Aim of this experiment: find, among 10 crystals of three elements, one with a maximum zone-centre phonon frequency without LO shift of 376 cm⁻¹ (tolerance 10 cm⁻¹). Method: PET-MAD-S 1.6 in UPET 0.3.1, one candidate after the other.

Earlier calculations already give the bulk modulus for every candidate. These values are collected in the following table.

```
candidate         structure  bulk modulus (GPa)
Zn3CdF8                C2/m                93.7
Si3Ge5Sn2             I-4m2                65.2
BaAsF                  Cmcm                45.4
TiInRu2              P4/mmm               172.2
Cd2Sb2O7               C2/m                91.6
Ca6As3P                R-3m                40.5
SrZnF4               Cmc2_1                72.0
RbHgCl3    cubic perovskite                32.4
Al7Sb6As                R3m                52.9
NbMoN2                   Cm               287.8
```

To guide the choice, we rely on a trend seen in earlier results for crystals of three elements: where the bulk modulus is higher, the maximum zone-centre phonon frequency without LO shift is mostly higher as well.

The first candidate is Zn3CdF8. Its maximum zone-centre phonon frequency without LO shift comes out as 510 cm⁻¹. We are above the target and go to a lower bulk modulus: the calculation for Ca6As3P, with a bulk modulus of 40.5 GPa, yields 269 cm⁻¹. Linear estimate from the last two points: a bulk modulus of about 64.1 GPa. The closest remaining candidate is Si3Ge5Sn2, at 65.2 GPa, and it yields 382 cm⁻¹. The search is complete: this is the crystal we were after, found after three runs.